The aim was to find, among 15 crystals of space group P-3m1 that contain oxygen, a crystal with a volume per atom of 17.2 Å³ within 0.7 Å³. Calculations used PBEsol in VASP 6.6.1, one candidate after another. The known mean atomic mass of every candidate is listed below.

```
candidate   mean atomic mass (u)
GaAu2BiO4                   92.1
Li4ZnFeO4                   21.3
Ti2CdSiO6                   33.2
LaTiAl2O6                   33.7
YScMn2O6                    34.0
Zr2HfO6                     50.8
Pr2SO2                      69.2
Cs6Cu2SO                    97.3
AlIn2Cu3O6                  45.3
La2YScO6                    50.8
Sr3ZrHf2O9                  57.0
Mg5ZnO6                     23.6
HfTiO4                      48.4
YScGa2O6                    36.9
Mg2NbO3                     31.6
```

Earlier results for crystals of space group P-3m1 that contain oxygen show that those with a higher mean atomic mass mostly have a larger volume per atom. We used this to guide the choice. We began with Cs6Cu2SO, which gives 45.6 Å³. The result exceeds the target. Mg2NbO3, with its lower mean atomic mass of 31.6 u, gives 9.6 Å³. A linear estimate places the target near a mean atomic mass of 45.5 u. The closest remaining candidate is AlIn2Cu3O6, with 45.3 u, which gives 12.4 Å³. The linear estimate for the mean atomic mass is 68.8 u. Among those left, Pr2SO2 is closest, at 69.2 u. Its value is 17.5 Å³. The result is within the tolerance, so the search ends with this crystal after four runs.